The question for ScInSiGeO7 (P1) is which biaxial strain in the (001) plane puts its in-plane stress at -2.536 GPa, allowing 0.500 GPa either way. We find out with PBEsol calculations in the unnamed plane-wave code. Only the settings -2.4, -1.2, +1.2 and +2.4 % were available for the calculations.

Our first run is at -2.4 %, and it comes out at -5.279 GPa.

The value so far is too low. Since more stretching needs more tensile stress, the next setting should lie on the side that corrects this, so we try +1.2 %, which gives 2.443 GPa.

Going by a straight line through the last two runs, the target lies at about -1.1 %. So the next run is at -1.2 %, the nearest possible setting, which gives -2.566 GPa.

That is close enough to the target of -2.536 GPa, and the search stops after three runs.

For reference, every run from this section is collected in the following table, in the order it was carried out.

| strain (%) | in-plane stress (GPa) |
|---|---|
| -2.4 | -5.279 |
| 1.2 | 2.443 |
| -1.2 | -2.566 |